# Selection among sheets that contain germanium by in-plane Young's modulus

Which of the 9 sheets that contain germanium has an in-plane Young's modulus of 85.1 N/m, to within 4.0 N/m? Calculations with PBE in CP2K answer this, taking one candidate at a time.

The table lists the mean nearest-neighbour distance of each candidate as obtained in earlier calculations.

```
candidate  mean nearest-neighbour distance (Å)
GeBi2Te4                                  3.07
Ge2SeS                                    2.48
GeIBr                                     2.91
GeSn3C4                                   1.97
GeC                                       1.87
Ge3SnC4                                   1.90
CdGeCl6                                   2.39
GeI2                                      3.05
GeSnC2                                    1.92
```

The choice is guided by earlier results for sheets that contain germanium, in which a larger mean nearest-neighbour distance was mostly accompanied by a lower in-plane Young's modulus.

1. The first run, on CdGeCl6, yields 15.0 N/m.
2. The value is below the target, which calls for a smaller mean nearest-neighbour distance. GeC, at 1.87 Å, gives 141.6 N/m.
3. From a straight line through the two latest results, the mean nearest-neighbour distance sought is about 2.10 Å, so GeSn3C4, whose mean nearest-neighbour distance of 1.97 Å is nearest among those remaining, is calculated next. It gives 106.9 N/m.

For the target of 85.1 N/m, the results so far and the search rule place the mean nearest-neighbour distance of the wanted crystal between 1.97 Å and 2.39 Å. None of the untried candidates falls within these bounds. The nearest value found was 106.9 N/m, for GeSn3C4.